Among 12 point defects in crystals that contain vanadium, find one with a defect formation energy of 9.2 eV (tolerance 0.3 eV). Calculations: r2SCAN in VASP 6.6.1, one candidate per run.

Here are the candidates with their outward shift of the neighbours, taken from earlier calculations:

```json
[
  {"candidate": "V3Si", "crystal structure": "Pm-3n", "defect": "V vacancy, cell of 31 atoms", "mean outward shift of neighbours (Å)": 0.01},
  {"candidate": "ZrV2", "crystal structure": "cubic Laves", "defect": "V-on-Zr antisite, cell of 24 atoms", "mean outward shift of neighbours (Å)": -0.09},
  {"candidate": "VCu3Se4", "crystal structure": "P-43m", "defect": "V vacancy, cell of 31 atoms", "mean outward shift of neighbours (Å)": -0.04},
  {"candidate": "VTlAgF6", "crystal structure": "F-43m", "defect": "V vacancy, cell of 35 atoms", "mean outward shift of neighbours (Å)": 0.32},
  {"candidate": "Ta2VC3", "crystal structure": "I4/mmm", "defect": "Ta vacancy, cell of 29 atoms", "mean outward shift of neighbours (Å)": 0.04},
  {"candidate": "VIr3", "crystal structure": "I4/mmm", "defect": "Ir vacancy (site 1 of 2), cell of 31 atoms", "mean outward shift of neighbours (Å)": -0.03},
  {"candidate": "TiVC2", "crystal structure": "R-3m", "defect": "V vacancy, cell of 27 atoms", "mean outward shift of neighbours (Å)": 0.06},
  {"candidate": "TaVN", "crystal structure": "P4/nmm", "defect": "V-on-Ta antisite, cell of 24 atoms", "mean outward shift of neighbours (Å)": -0.02},
  {"candidate": "Li6VCl8", "crystal structure": "Fm-3m", "defect": "Li vacancy, cell of 29 atoms", "mean outward shift of neighbours (Å)": 0.06},
  {"candidate": "V3S4", "crystal structure": "P6_3/m", "defect": "S vacancy (6-fold site), cell of 27 atoms", "mean outward shift of neighbours (Å)": 0.04},
  {"candidate": "BiVO4", "crystal structure": "I4_1/a", "defect": "Bi vacancy, cell of 23 atoms", "mean outward shift of neighbours (Å)": 0.23},
  {"candidate": "VSiC2", "crystal structure": "P3m1", "defect": "Si vacancy (site 1 of 2), cell of 31 atoms", "mean outward shift of neighbours (Å)": 0.24}
]
```

Earlier results for point defects in crystals that contain vanadium show that a larger outward shift of the neighbours mostly goes with a higher defect formation energy, which guides the choice here.

1. The first candidate is the Si vacancy in VSiC2, with a defect formation energy of 6.2 eV.
2. As the value fell short of the target, the V vacancy in VTlAgF6, whose outward shift of the neighbours is larger at 0.32 Å, was calculated next and gave 9.0 eV.

It matches 9.2 eV, which ends the search after two runs.